### Pressure and the minimum optical phonon frequency of SiO2 (P3_121)

The aim is to find the pressure for which SiO2 (P3_121) has a minimum optical phonon frequency of 113.82 cm⁻¹, to within 3.00 cm⁻¹. Calculations with PBE, carried out in VASP, serve this purpose. Results can be obtained at 0, 5, 10 and 20 GPa, and at no other settings.

An initial calculation at 10 GPa yields 147.64 cm⁻¹. The value exceeds the target, but one run gives no indication of the direction to take. A second run at 5 GPa gives 138.02 cm⁻¹. The direction of the last step was correct, but its size was insufficient, so a run at 0 GPa, beyond the previous setting, follows. It gives 115.47 cm⁻¹. This value lies within the tolerance, and the search concludes.

The following table summarizes all runs in the order in which they were performed.

| pressure (GPa) | min. optical phonon at Γ (cm⁻¹) |
|---|---|
| 10 | 147.64 |
| 5 | 138.02 |
| 0 | 115.47 |